The question here is which pressure gives Ta3NbCN3 (Cm) a volume per atom of 12.932 Å³, to within 0.030 Å³. Calculations with r2SCAN, run in VASP 6.6.1, are used to answer it. We can perform runs at 0, 3, 6 and 12 GPa, but at no other settings.

Run 1 is made at 0 GPa. It gives 13.254 Å³. Because pressure lowers the volume per atom, a result that is too high tells us which side to search next. The protocol takes 3 GPa and obtains 13.093 Å³. Assuming a straight-line dependence through the last two runs, the target would be met at about 6.0 GPa. At 6 GPa, the nearest available setting, the result is 12.943 Å³. This value satisfies the tolerance, so the protocol stops at this point.